This entry records the search for the pressure at which the band gap of Li2TaNbO6 (R-3) reaches 3.836 eV, within 0.006 eV. Each run is an mBJ calculation performed in VASP. The crystal structures had been relaxed with PBEsol before these calculations were performed. Calculations are available only at the following settings: 0, 2, 4 and 6 GPa.

The first run, at 0 GPa, gives 3.790 eV.

At the extreme setting used first, the value was too low. This leaves only the settings on one side to be tried. The run at 2 GPa gives 3.836 eV.

The result is within the tolerance, so no further run is needed. In total, two runs were made.